The goal is a minimum direct gap of 2.23 eV for SrS (rock salt), with a tolerance of 0.01 eV. We vary the thickness of a film with (001) faces and calculate each case with PBEsol in ABINIT. These results rest on structures relaxed with LDA, which is another method than the one used here. Only a fixed set of settings can be run: 8.9, 11.8, 14.8 and 17.7 Å.

At 11.8 Å, the starting point, the value comes out as 2.29 eV.

Too high. Since one run gives no direction, the next run is at 14.8 Å, and it yields 2.26 eV.

The change helped, yet the target is still ahead. The next run, at 17.7 Å, yields 2.23 eV.

This is within the tolerance of the target, so the search ends after three runs.